Which of 13 crystals that contain tantalum has a Young's modulus of 142.19 GPa, within 10.00 GPa? To find out, I calculated the Young's modulus of the candidates one at a time with PET-OMAD-S in UPET. Earlier calculations provide the formation energy for all of the candidates, which I list here.

```
candidate    structure  formation energy (eV/atom)
TiTaNb2Al8          Cm                      -0.348
TaNbMoP3           P-6                      -0.960
TaCuRu2        Heusler                      -0.089
TaNb3Bi4          Pmm2                       0.289
TaWMo3              Cm                      -0.059
ZrTa2C3         I4/mmm                      -0.801
TiTa2Nb2N5      I4/mmm                      -1.327
TaNb3N4          P-6m2                      -1.358
TaNbTe5             Pm                       0.035
TaMo3N4           P2/m                      -0.760
ScTaMo2           P2/m                       0.090
TaZn3       Cu3Au type                      -0.104
TaW2Mo3N6         P3m1                      -0.364
```

Among crystals that contain tantalum, a higher formation energy has mostly gone together with a lower Young's modulus in earlier results, and this guided the search.

1. Starting with TaZn3, I obtained a Young's modulus of 186.61 GPa.
2. The result being too high, the next candidate was ScTaMo2, which has a higher formation energy (0.090 eV/atom). It gave 146.04 GPa.

That result identifies the crystal I was looking for, and no further candidates were examined.